Calculations with PBEsol, run in VASP 6.6.1, were used to find the strain along [111] under uniaxial stress that brings the volume per atom of Mg2Si (antifluorite) to 20.96 Å³, allowing a deviation of 0.02 Å³. For this question the available runs cover -1, 0, +1 and +2 % only.

A first calculation at 0 % returns 21.08 Å³.

The value so far is too high, and since stretching a crystal usually gives it more volume, the next setting to try is -1 %, which gives 20.95 Å³.

The value is close enough to the target of 20.96 Å³, which ends the search after two runs.